**A target elastic constant C33 among crystals that contain gallium**

Among 14 crystals that contain gallium, I looked for one with an elastic constant C33 of 237.3 GPa, give or take 10.0 GPa. Each candidate was calculated separately with LDA in VASP. The table below lists the volume per atom of each candidate, as known from earlier calculations.

| candidate | volume per atom (Å³) |
|---|---|
| ScGaN2 (P4/mmm) | 10.206 |
| Al2GaInN4 (P3m1) | 11.634 |
| Ga3As2N (P3m1) | 18.252 |
| ScAl4GaN6 (P3m1) | 10.985 |
| ScGaIn2O6 (R3) | 11.381 |
| GaBSb2 (P3m1) | 22.367 |
| AlGaSbAs (P3m1) | 25.131 |
| GaInN2 (P-4m2) | 12.988 |
| BaGaO2F (P4/mmm) | 12.352 |
| ScGa2N3 (P3m1) | 11.998 |
| Al2GaSbAs2 (P3m1) | 24.419 |
| GaTlSe2 (I4/mcm) | 24.268 |
| AlGaSbAs (R3m) | 25.150 |
| GaInSbAs (P3m1) | 27.630 |

What helps here is that, in earlier results for crystals that contain gallium, a larger volume per atom has mostly come with a lower elastic constant C33. So the volume per atom can guide which one to check.

1. The first candidate is ScGa2N3, and its elastic constant C33 comes out at 347.9 GPa.
2. Too high. Moving to a larger volume per atom, the next candidate is Ga3As2N (18.252 Å³), which gives 193.7 GPa.
3. Too low means going to a smaller volume per atom. For GaInN2 (volume per atom 12.988 Å³) the result is 235.0 GPa.

This one meets the target of 237.3 GPa, so the search ends here after three runs.